Goal: the biaxial strain in the (001) plane at which the density of states near the Fermi level of FeCoCuPd (Pmmm) reaches 0.810 states/eV per atom, within 0.004 states/eV per atom. Calculations use PBEsol in VASP. The choice is limited to -3, -1.5, 0, +1.5 and +3 %. Runs at other settings are not possible.

The first run is at 0 %. It gives 0.830 states/eV per atom.
This is too high. One run does not show which way to go, so a second run is made at −1.5 %. It gives 0.808 states/eV per atom.
Target met: −1.5 % gives 0.808 states/eV per atom. Runs made: two runs.
An interpolated estimate for exactly 0.810 states/eV per atom: about −1.36 %.